# Which biaxial strain in the (0001) plane gives the density we want for ZnGeO3 (R-3)

Goal: find the biaxial strain in the (0001) plane that brings the density of ZnGeO3 (R-3) to 6.58 g/cm³, give or take 0.02 g/cm³. Method: rigid-ion Morse, code: LAMMPS 22 Jul 2025. The setup allows runs at -2.4, -1.2, 0, +1.2 and +2.4 % and at nothing in between.

Our first setting is 0 %. It gives 6.35 g/cm³.
Our last value was too low, and since stretching a crystal usually lowers its density, we know where to look next. The run at -1.2 % gives 6.46 g/cm³.
A straight line through the last two runs reaches the target at about -2.5 %. The nearest setting we can use is -2.4 %, and it gives 6.57 g/cm³.
This is within the tolerance, and the search is complete after three runs.